At which pressure does the maximum zone-centre phonon frequency without LO shift of TiCoSb (half-Heusler) come to 269 cm⁻¹, within 1 cm⁻¹? Calculations with rev-vdW-DF2 in CP2K answer this. Keep in mind that calculations are possible at 0, 2, 4 and 6 GPa only.

A first calculation at 6 GPa yields 271 cm⁻¹. Since the starting setting was an extreme one and its result came out too high, the search can only move in one direction. Trying 2 GPa gives 259 cm⁻¹.

With the target between the values at 2 GPa and 6 GPa, a run at 4 GPa, which lies between them, gives 265 cm⁻¹. Since 269 cm⁻¹ lies between the results for the adjacent settings 4 GPa and 6 GPa, and neither is within the tolerance, no available setting fits. The best we can report is 6 GPa, giving 271 cm⁻¹. Linear interpolation between the two suggests about 5.3 GPa.